## Search over biaxial strain in the (0001) plane for a wanted volume per atom of B5As2P3 (R3m)

It was to be found at which biaxial strain in the (0001) plane the volume per atom of B5As2P3 (R3m) comes to 12.277 Å³, within 0.030 Å³. For this, calculations were run with LDA in CP2K 2026.2. Runs can only be carried out at the following settings: 0, +1, +2 and +3 %.

First, a run at 0 % was made, giving 12.070 Å³.
So far the value is too low. The next setting, +1 %, was picked on the side indicated by the fact that stretching a crystal usually gives it more volume, and it gave 12.289 Å³.
This agrees with the target of 12.277 Å³ within the tolerance. In total, two runs were made.
Exactly 12.277 Å³ would be obtained at about +0.95 %, as estimated by interpolation between the runs.